Goal: find the biaxial strain in the (100) plane at which the density of Co11Rh (Pmm2) reaches 9.22 g/cm³, within 0.03 g/cm³. Calculated with MACE-MPA-0 in MACE. The available settings are 0, +1.5, +3 and +4.5 %. Nothing in between can be run.

At +3 % the value is 8.87 g/cm³. The result is too low. From physics, stretching a crystal usually lowers its density. So the search goes to 0 %. It gives 9.23 g/cm³. That is within the tolerance. We stop here.